### Finding a crystal with a chosen effective electron mass among crystals of space group P-43m

Our task is to find, among 10 crystals of space group P-43m, a crystal whose effective electron mass is 0.13 mₑ, within 0.02 mₑ. We use r2SCAN in VASP and calculate one candidate after another. Before these calculations, the crystal structures had been relaxed with a different method, PBEsol.

Each candidate's band gap is known from earlier calculations, as shown in this table:

\begin{tabular}{lr}
\hline
candidate & band gap (eV) \\
\hline
Mg3CdO4 & 2.63 \\
Na5Li3Te4 & 3.04 \\
Si3Ge5 & 0.67 \\
Zr3HfS8 & 1.28 \\
Si3PbC4 & 2.38 \\
Si3C5 & 1.65 \\
Ca4Cl5F3 & 5.77 \\
Ga3BP4 & 1.37 \\
InB3N4 & 3.88 \\
Ge3C5 & 1.24 \\
\hline
\end{tabular}

We can use a trend seen in earlier results for crystals of space group P-43m. Those with a larger band gap mostly have a larger effective electron mass, which tells us where to look. First we calculate InB3N4 and get an effective electron mass of 0.84 mₑ. That is too high, so next we try a crystal with a smaller band gap: Si3Ge5, whose band gap is 0.67 eV. It gives 0.12 mₑ. That is the crystal we wanted. The search ends here.